Finding the strain along [0001] under uniaxial stress at which LaScO3 (P6_3/mmc) reaches a set minimum direct gap

Problem: at which strain along [0001] under uniaxial stress does the minimum direct gap of LaScO3 (P6_3/mmc) reach 3.26 eV, within 0.01 eV? Calculations with PBE in CP2K answer this. The crystal structures were relaxed beforehand with another method, PBEsol. Only the following settings are available: 0, +1, +2 and +3 %.

A first calculation at +1 % yields 3.33 eV.

One run cannot tell which way lowers the value, so the next is at +2 %. It gives 3.30 eV.

By a linear estimate from the last two runs, the target lies near +3.3 %. The closest setting available, +3 %, gives 3.26 eV.

That result is close enough to the target of 3.26 eV, and the search stops after three runs.